A band gap of 1.61 eV, within 0.01 eV, was sought for Al6AsP5 (P3m1) by varying the biaxial strain in the (0001) plane. All runs were performed with r2SCAN in GPAW. Relaxation of the crystal structures had been carried out with PBEsol before these calculations. Runs are restricted to the settings -1, 0, +1 and +2 %.

The first run, at -1 %, gave 1.50 eV. Since the first run, at the outermost setting, gave too low a value, only one direction was left open. Accordingly, 0 % was examined next, and 1.61 eV was obtained. This result is within the tolerance, so the search was concluded.